## Finding a crystal with a chosen mean nearest-neighbour distance among crystals that contain zirconium

Problem: among 10 crystals that contain zirconium, find one with a mean nearest-neighbour distance within 0.0200 Å of 2.4804 Å. Method: LDA, in CP2K, calculating one candidate after another. To guide the search, we use the mean atomic mass of each candidate, which is already available:

```
candidate  structure  mean atomic mass (u)
Zr4AlInN2      P-6m2                 66.84
ZrSnS2          R-3m                 68.51
ZrTiGe2O6       I4mm                 38.03
ZrTiN2            Cm                 41.78
ZrSe2           Pa-3                 83.06
Zr5TiN6         C2/m                 49.00
ZrPbS2F2        P4mm                 66.76
ZrTi2N3         Immm                 38.16
Zr2CO         P4/mmm                 52.61
ZrTiS4        P2_1/m                 44.56
```

Among crystals that contain zirconium, a higher mean atomic mass mostly goes with a larger mean nearest-neighbour distance, according to earlier results. This helps us choose the next candidate.

Our first choice is ZrTi2N3, which gives 2.1036 Å. We are below the target, so we move to Zr4AlInN2, with a higher mean atomic mass of 66.84 u. Its result is 2.4272 Å. The linear estimate from the last two results is a mean atomic mass of about 71.56 u. We take ZrSnS2, whose mean atomic mass of 68.51 u is nearest, and obtain 2.7097 Å. After three runs, the search ends without finding the crystal. The rule we followed and the values already computed point to a mean atomic mass somewhere between 66.84 u and 68.51 u. None of the remaining candidates lies in that window. Of all the results, that of Zr4AlInN2 came closest, at 2.4272 Å.